We want the biaxial strain in the (001) plane that brings the density of RbW2O6 (Fm-3m) to 7.162 g/cm³, to within 0.040 g/cm³. Calculations with SevenNet-l3i5 in SevenNet 0.13.0 are used to find it. Runs are limited to -3, -1.5, 0, +1.5 and +3 %, and no other setting can be chosen.

The first run, at 0 %, gives 7.358 g/cm³. So far the result is too high, and stretching a crystal usually lowers its density. The search therefore moves to +1.5 %, on the side that corrects this, and obtains 7.188 g/cm³. Since this is close enough to 7.162 g/cm³, within the tolerance, no further runs are needed. The search took two runs in total.